We look for the biaxial strain in the (001) plane that gives GaInN2 (P-4m2) a mean nearest-neighbour distance of 2.0073 Å, to within 0.0009 Å. Each run is an r2SCAN calculation in VASP. The choice of settings is fixed. Calculations can be done at -3, -2, -1 and 0 %, and at no other values.

Run one is at −3 %. It yields 2.0012 Å.

Our value is too low. Because stretching a crystal usually moves its atoms apart, the search moves toward −2 %. That run gives 2.0076 Å.

Close enough. The target of 2.0073 Å is reached, and the search ends after two runs.

Interpolating between the runs, the value would be exactly 2.0073 Å near −2.05 %.